The pressure that gives Mn3Si (Pm-3n) a chosen change in volume per atom

We seek the pressure for which the change in volume per atom of Mn3Si (Pm-3n) equals -1.375 % within 0.100 %. The calculations are done with PBEsol using the unnamed plane-wave code. Calculations could be carried out at 2, 4, 6 and 8 GPa and at no other settings.

The starting point is 8 GPa. It gives -2.747 %. Since the first setting lies at one end of the range, a result that is too low leaves only one side open. The search moves to 4 GPa. This run gives -1.426 %. The tolerance is met, and the search stops after two runs.